To find which of 15 crystals of space group R-3m has a band gap of 2.44 eV within 0.10 eV, I calculated the band gap for one candidate at a time with AM05 in Quantum ESPRESSO. The crystal structures were relaxed beforehand with PBEsol, not with the method used for these values.

The mean atomic mass is already known for every candidate, as listed below.

| candidate | mean atomic mass (u) |
|---|---|
| CoCuSi4 | 39.14 |
| LaNi3 | 78.75 |
| ZrHfSe4 | 97.60 |
| TiTaNb2N4 | 58.83 |
| ZrHfS4 | 66.33 |
| NaLaSe2 | 79.96 |
| Na5BrCl4 | 33.67 |
| Cu3Ag2 | 81.28 |
| ZrHfO4 | 55.62 |
| K5ICl4 | 46.42 |
| In2SbP | 95.59 |
| Zr4HfO10 | 46.89 |
| LaCuO2 | 58.61 |
| InAgS2 | 71.70 |
| Mg3ZnS4 | 33.32 |

Earlier results for crystals of space group R-3m show that those with a higher mean atomic mass mostly have a smaller band gap. That is a useful guide when choosing the next candidate.

The first candidate is K5ICl4, and its band gap comes out at 3.72 eV. We are above the target, so I chose ZrHfS4, which has a higher mean atomic mass (66.33 u). The calculation gives 0.00 eV. A linear estimate from the last two results suggests a mean atomic mass of about 53.27 u. Among those left, ZrHfO4 is closest with 55.62 u. Its result is 3.44 eV. Drawing a straight line through the last two points, the target sits near a mean atomic mass of 58.73 u. The closest remaining crystal is TiTaNb2N4, at 58.83 u, which gives 0.00 eV. Too low. A lower mean atomic mass should help, so LaCuO2 is next, with a mean atomic mass of 58.61 u, and it gives 2.43 eV. So this crystal is the one, found after five runs.